At which biaxial strain in the (001) plane does the minimum optical phonon frequency of Al2Os (I4/mmm) reach 250.14 cm⁻¹, within 0.90 cm⁻¹? Calculations with PBE in the unnamed code answer this. The choice of setting is limited to -1.6, -0.8, 0, +0.8 and +1.6 %.

The first run is at 0 %. It gives 242.76 cm⁻¹. Too low. One point cannot show the direction. We try +1.6 % and get 226.22 cm⁻¹. The last two runs give a straight line. It reaches the target at about −0.71 %. We run at −0.8 %, the nearest setting, and get 249.71 cm⁻¹. This is within the tolerance. The search ends.